Problem: determine the biaxial strain in the (0001) plane that gives Ca7La (P-6m2) a density of 2.12 g/cm³ ± 0.01 g/cm³. Method: r2SCAN, as run in GPAW. Calculations are available only at the following settings: -3, -2, -1 and 0 %.

The search starts at −1 %. The result there is 2.08 g/cm³.

So far the value is too low. It is known that stretching a crystal usually lowers its density. The search therefore moves to −3 %, with the result 2.16 g/cm³.

The last two results, joined by a straight line, meet the target at about −2.0 %. At −2 %, the available setting closest to this, the result is 2.12 g/cm³.

This agrees with the target of 2.12 g/cm³ to within the tolerance, which ends the search after three runs.